Finding the biaxial strain in the (001) plane at which Al2O3 (C2/m) reaches a chosen volume per atom

The task is to find the biaxial strain in the (001) plane at which Al2O3 (C2/m) has a volume per atom of 9.308 Å³, allowing a deviation of 0.040 Å³. To do so, we perform calculations with SevenNet-l3i5 in SevenNet. Only the settings -4.5, -3, -1.5 and 0 % are available for the calculations.

To begin with, we try 0 %, and the result is 9.645 Å³. Our result is too high, and we use what is known to decide the next step. As stretching a crystal usually gives it more volume, the appropriate setting is -3 %. With it we obtain 9.238 Å³.

Since the results at -3 % and 0 % enclose the target, the next run is at -1.5 %, between the two. The result is 9.433 Å³. The search ends without a setting that meets the tolerance. The target of 9.308 Å³ lies between the results for -3 % and -1.5 %, which are neighbouring settings, but neither result is close enough. The closer of the two is -3 %, with 9.238 Å³. A straight line between the two results reaches the target at about -2.5 %.